I searched 11 crystals of three elements for a band gap of 2.458 eV, with a tolerance of 0.100 eV, calculating one candidate at a time with rev-vdW-DF2+U in VASP 6.6.1. The table below gives the known mean atomic mass of each candidate.

| candidate | structure | mean atomic mass (u) |
|---|---|---|
| CoPtO2 | R-3m | 72 |
| ZnCdO2 | P4/mmm | 52 |
| V2CoO4 | spinel | 32 |
| ZnGeP2 | I-42d | 50 |
| Cr2CoO4 | spinel | 32 |
| TiGeO3 | cubic perovskite | 34 |
| GeSiO3 | cubic perovskite | 30 |
| ZnPbP2 | I-42d | 84 |
| HfGeO3 | cubic perovskite | 60 |
| ZrGeO3 | cubic perovskite | 42 |
| GeSnO3 | cubic perovskite | 48 |

I chose the next candidate using a trend from earlier results: for crystals of three elements, a higher mean atomic mass mostly means a smaller band gap.

I started with TiGeO3, which gives 1.949 eV. The value is too low, so GeSiO3 is tried next for its lower mean atomic mass of 30 u. It gives 2.539 eV. That matches 2.458 eV, so this is the crystal I was after, found in two runs.